The question here concerns YPd3I2N2 (Cc): for what biaxial strain in the (001) plane is its mean nearest-neighbour distance equal to 2.2049 Å, within 0.0009 Å? I address it with PBE, as implemented in the unnamed code. The available data are limited to the settings -4.5, -3, -1.5 and 0 %.

The run at 0 %, with which I began, gives 2.2077 Å.
It is known that stretching a crystal usually moves its atoms apart. With the current value too high, this points me towards −1.5 %, where the result is 2.2034 Å.
Between −1.5 % and 0 %, which are adjacent among the available settings, the result passes through 2.2049 Å, but neither setting gives a value within the tolerance. I therefore report −1.5 % as the closest, with 2.2034 Å. Linear interpolation places the target at about −1.0 %.